### Finding the biaxial strain in the (100) plane at which AgMo (Cmmm) reaches a given mean nearest-neighbour distance

Calculations with r2SCAN in VASP are used to find the biaxial strain in the (100) plane that brings the mean nearest-neighbour distance of AgMo (Cmmm) to 2.6367 Å, within 0.0007 Å. Calculations are available only at the following settings: -2, -1, 0, +1 and +2 %.

The run at -2 % comes first and gives 2.6526 Å. Because the first setting lay at the limit of the range and the value came out too high, only one side is left to search. The run at 0 % gives 2.6418 Å. By a linear estimate, the target lies at about +0.9 %. The next run uses the nearest available setting, +1 %, and gives 2.6387 Å. Drawing a straight line through the last two results puts the target near +1.6 %. At +2 %, the nearest setting, the value is 2.6369 Å. This is within the tolerance, which ends the search after four runs.